For WO3 (ReO3 type), the aim is to find the biaxial strain in the (001) plane at which the volume per atom comes to 14.2 Å³, within 0.1 Å³, using PET-OMAD-S calculations in UPET. Within this work, runs are possible at -2, -1, 0, +1 and +2 % and at no other settings.

First, 0 % is tried, giving 13.8 Å³. It is known that stretching a crystal usually gives it more volume. With the present value too low, the next run therefore uses +1 %, which yields 14.0 Å³.

According to a linear estimate from the last two runs, the target lies near +2.0 %. The closest available setting, +2 %, gives 14.3 Å³. This is within the tolerance, so the search ends here.